## Which pressure gives VPt (Pmma) the wanted lattice parameter c

Using GPAW 26.7.0 with r2SCAN, runs for VPt (Pmma) at different values of pressure are made until the lattice parameter c comes within 0.01 Å of 4.73 Å. Of all possible settings, only 0, 2.5, 5 and 10 GPa can be used in a run.

The search starts at 5 GPa, which gives 4.76 Å. With the value too high and the fact that pressure usually shortens the lattice parameters, 10 GPa is the next setting to run. It yields 4.73 Å. Close enough to 4.73 Å. Done after two runs.